## Adjusting biaxial strain in the (0001) plane to reach a chosen minimum direct gap in SnC (P6_3mc)

For SnC (P6_3mc), the minimum direct gap depends on the biaxial strain in the (0001) plane. Runs with HSE06@PBE in GPAW 26.7.0 find the biaxial strain in the (0001) plane that gives 1.58 eV, within 0.02 eV. The crystal structures were relaxed beforehand with r2SCAN, a different method. Only the settings 0, +1, +2 and +3 % can be computed.

The first run, at +2 %, gives 1.33 eV.

The result lies below the target. A second run at 0 % is needed to find the direction. It gives 1.59 eV.

This lies within the tolerance. The search is complete after two runs.